**Search among films with (110) faces that contain chlorine for a target electron affinity**

Candidates are taken from 8 films with (110) faces that contain chlorine and calculated one by one with VASP 6.6.1 at the PBEsol level, until one has an electron affinity within 0.1 eV of 1.6 eV.

Values of the band gap, known from earlier calculations, are:

| candidate | crystal structure | film | band gap (eV) |
|---|---|---|---|
| KCl(110) | – | 9 Å, K at the surface | 4.5 |
| CuCl(110) | zinc blende | 13.1 Å | 1.1 |
| CsLi2Cl3(110) | Cmcm | 14.6 Å | 5.3 |
| RbCl(110) | CsCl type | 11.0 Å | 4.3 |
| ZnCl2(110) | I-42d | 5.8 Å | 4.3 |
| K2PtCl6(110) | Fm-3m | 6.9 Å | 2.1 |
| NaAgCl2(110) | P4/mmm | 5.5 Å | 1.7 |
| PbCl2(110) | fluorite | 12.2 Å | 3.2 |

Among films with (110) faces that contain chlorine, a larger band gap has mostly gone with a smaller electron affinity in earlier results, and the search uses this.

Candidate 1: PbCl2(110), result 3.3 eV. The value is too high. CsLi2Cl3(110), whose band gap is larger at 5.3 eV, is calculated next and gives 1.6 eV. Search complete: this crystal meets 1.6 eV.